Here the goal is a shear modulus of 41.26 GPa, to within 3.00 GPa, among 15 crystals that contain strontium. I did the calculations one by one with MACE-MPA-0 in MACE. From earlier calculations I already had the formation energy of each candidate:

| candidate | structure | formation energy (eV/atom) |
|---|---|---|
| SrCaPI | Pmm2 | −1.20 |
| K5Sr2Sb3 | I4/mmm | −0.60 |
| BaSrTiRuO6 | P4/nmm | −2.57 |
| SrZnAl2As | P3m1 | −0.30 |
| SrInGe | Pnma | −0.45 |
| BaSrZrTiO6 | Pmmm | −3.29 |
| Sr3Ti2RuO9 | P-3m1 | −2.84 |
| SrRuO3 | C2/m | −1.89 |
| SrCd2P2 | P-3m1 | −0.61 |
| SrSn2PbO6 | Fm-3m | −1.93 |
| Sr8Sb4H2O | I4/mmm | −1.23 |
| SrLaGa8 | C2/m | −0.47 |
| SrCaAl4Si4 | P2/m | −0.30 |
| BaSrRu2O6 | P4/mmm | −1.88 |
| NaSrIn3P4 | P-43m | −0.31 |

Among crystals that contain strontium, a higher formation energy has mostly gone with a lower shear modulus in earlier results. I relied on that when picking candidates. The first run, on Sr3Ti2RuO9, gives 81.43 GPa. This is too high, so a crystal with a higher formation energy is next: SrCaPI, with −1.20 eV/atom. It gives 6.91 GPa. Linearly, the last two results point to a formation energy of about −1.96 eV/atom. The nearest remaining crystal is SrSn2PbO6 with −1.93 eV/atom. It comes out at 78.87 GPa. A linear estimate from the last two results gives a formation energy of roughly −1.55 eV/atom, so I went with Sr8Sb4H2O (−1.23 eV/atom), the closest left, and got 27.09 GPa. To bring the value up, BaSrRu2O6 is chosen for its lower formation energy (−1.88 eV/atom). Result: 58.91 GPa. After five runs, I have to stop here without a match. Going by the results so far and the rule I used to choose candidates, the crystal I'm after should have a formation energy between −1.88 eV/atom and −1.23 eV/atom, but none of the candidates I haven't tried yet falls in that range. The closest I got was 27.09 GPa for Sr8Sb4H2O.